We search 10 films with (100) faces for a density of states near the Fermi level of 0.64 states/eV per atom, within 0.01 states/eV per atom. Each candidate is calculated in turn with LDA in the unnamed plane-wave code.

The table below gives the mean nearest-neighbour distance of every candidate. These values come from earlier calculations.

| candidate | crystal structure | film | mean nearest-neighbour distance (Å) |
|---|---|---|---|
| WMoSi4(100) | Cmmm | 9.0 Å | 2.51 |
| Co3Pd2PtO6(100) | – | 13 Å, O at the surface | 1.84 |
| LaPd2As2(100) | I4/mmm | 12.7 Å | 2.60 |
| NiPtSiGe(100) | P2_1 | 10.8 Å | 2.32 |
| TiAg(100) | P4/nmm | 4.3 Å | 2.65 |
| CoGe(100) | C2/m | 16.9 Å | 2.33 |
| AlNi3Ge2(100) | – | 8 Å, Al at the surface | 2.31 |
| Ti2Ta3NbSi6(100) | – | 10 Å, Nb at the surface | 2.54 |
| Hf4CN2(100) | I4/mmm | 4.5 Å | 2.20 |
| TiTaSi2(100) | – | 10 Å, Ti at the surface | 2.54 |

Earlier work on films with (100) faces shows a trend. A larger mean nearest-neighbour distance mostly comes with a higher density of states near the Fermi level. The next candidate is chosen with this in mind.

The first candidate is AlNi3Ge2(100). Its density of states near the Fermi level comes out at 0.55 states/eV per atom. The result is too low. We turn to a larger mean nearest-neighbour distance and choose CoGe(100) (2.33 Å). It yields 0.65 states/eV per atom. This crystal meets the target of 0.64 states/eV per atom. No more candidates need testing.